Question: which biaxial strain in the (0001) plane gives LaPd5 (P6/mmm) a density of 10.049 g/cm³, to within 0.030 g/cm³? Runs with VASP at the SCAN level settle it. Runs are available only at -3, -1.5, 0, +1.5 and +3 %.

The first run, at 0 %, gives 10.189 g/cm³.

So far the result is too high, and stretching a crystal usually lowers its density. The search therefore moves to +1.5 %, with 10.046 g/cm³. The target, 10.049 g/cm³, is met within tolerance, and the search ends.